The aim is to find the thickness of a film with (100) faces at which NbAs2 (C2/m) attains a density of states near the Fermi level of 0.468 states/eV per atom (tolerance 0.003 states/eV per atom). Calculations with LDA in GPAW are used to answer this. The admissible settings are limited to 4, 8.1, 12.1 and 16.2 Å.

The search begins at 16.2 Å, which gives 0.388 states/eV per atom.

An extreme setting was used for the first run, and the resulting value fell short of the target. The remaining settings all lie on one side of it. Of these, 12.1 Å came next and gave 0.467 states/eV per atom. The target is thereby reached within the tolerance, which ends the search after a total of two runs.